Finding the biaxial strain in the (001) plane that gives Sr2ZrSnO6 (I4/m) a set density

The density of Sr2ZrSnO6 (I4/m) depends on the biaxial strain in the (001) plane. We look for the setting that gives 5.62 g/cm³, within 0.01 g/cm³. Each run uses rigid-ion Morse in LAMMPS 22 Jul 2025. We can run the calculation only at 0, +0.75, +1.5 and +2.25 %.

We start at +1.5 %. The result is 5.68 g/cm³. Our current result is too high. Because stretching a crystal usually lowers its density, we choose +2.25 % next. That run gives 5.62 g/cm³. This lies within the tolerance of the target, so the search ends.